Setting the band gap of Mo2TeSeS2 (P3m1) by adjustment of the biaxial strain in the (0001) plane

Calculations with VASP, using PBE+D3(BJ), are employed to determine the biaxial strain in the (0001) plane at which the band gap of Mo2TeSeS2 (P3m1) equals 0.339 eV to within 0.010 eV. Calculations are, however, available only at -3, -1.5, 0 and +1.5 %, so the answer must be drawn from these settings alone.

At 0 %, the calculation yields 0.446 eV. To learn how the value responds, a second calculation is carried out at −1.5 %, the first having come out too high. It yields 0.484 eV. Since the previous step led away from the target, the setting is taken to +1.5 % on the other side, where the result is 0.338 eV. The result lies within the tolerance, so no further runs are needed.